# Selecting crystals that contain aluminium by formation energy

Which of 12 crystals that contain aluminium has a formation energy of -1.5750 eV/atom, within 0.0200 eV/atom? The formation energy is calculated with vdW-DF-cx in VASP, one candidate at a time. Known mean nearest-neighbour distance of the candidates, from earlier calculations:

```
candidate,structure,mean nearest-neighbour distance (Å)
AlGaNi2,P4/mmm,2.489
AlN,wurtzite,1.895
AlNi,CsCl type,2.486
AlGaNi2,Heusler,2.488
NbAl10W,P312,2.762
AlRu,CsCl type,2.583
AlGa2InTe4,P3m1,2.636
AlGaRu2,P4/mmm,2.587
NbAl10Mo,P312,2.761
TaAl6W,P4/mmm,2.756
AlGaBP3,P3m1,2.167
AlGaInSb2P,C222_1,2.563
```

Within crystals that contain aluminium, earlier data link a larger mean nearest-neighbour distance with a higher formation energy in most cases. This guides the choice, and the rule is not applied beyond crystals that contain aluminium. The first candidate is AlGaNi2 (P4/mmm), with a formation energy of -0.5455 eV/atom. The result exceeds the target. Next is AlGaBP3, whose mean nearest-neighbour distance is smaller at 2.167 Å, and it gives -0.2568 eV/atom. AlGaBP3 goes against the expected trend and lands further from the target. The mean nearest-neighbour distance alone does not decide, and the search goes on. The next candidate, AlN, has a smaller mean nearest-neighbour distance of 1.895 Å and gives -1.5742 eV/atom. This crystal is the one that was looked for. No further candidates are checked.